### A screen of crystals of three elements for a given mean nearest-neighbour distance

Target: a mean nearest-neighbour distance of 2.8831 Å ± 0.0300 Å, sought among 10 crystals of three elements. Each candidate is a separate PET-OMat-S+D3(BJ) calculation in UPET. The mean atomic mass of each candidate is already known and is listed below.

| candidate | structure | mean atomic mass (u) |
|---|---|---|
| BPS4 | I222 | 28 |
| Zr3Si3N8 | R-3m | 34 |
| CdHgCl4 | P-4m2 | 76 |
| MoSeS | Cm | 69 |
| Cs2HfCl6 | Fm-3m | 73 |
| Cs2MnS2 | Ibam | 77 |
| Li7VO6 | R3 | 14 |
| Al5Sb2P3 | I-4m2 | 47 |
| SbBrO | Pnma | 73 |
| MgZnSe2 | R3m | 62 |

For crystals of three elements, earlier results link a higher mean atomic mass to a larger mean nearest-neighbour distance in most cases, so candidates were chosen with this in mind.

The first candidate is CdHgCl4, with a mean nearest-neighbour distance of 2.5381 Å. With the result too low, the next choice is Cs2MnS2, which has a higher mean atomic mass (77 u). The calculation gives 2.8635 Å. As this is close enough to the target of 2.8831 Å, no further crystals were examined.